This search looks for the thickness of a film with (110) faces that gives Li2S (antifluorite) an ionisation energy of 4.99 eV, within 0.01 eV. All runs use RPBE in GPAW. Structures come from an earlier relaxation with r2SCAN. Calculations can be done for 4, 6, 8.1 and 10.1 Å and for no other settings.

At 10.1 Å, the first calculation gives 5.15 eV.

An extreme setting was used for the first run. The value it gave was too high. The search can only move one way from there. 6 Å came next. It gave 4.99 eV. This is close enough. The search is complete after two runs.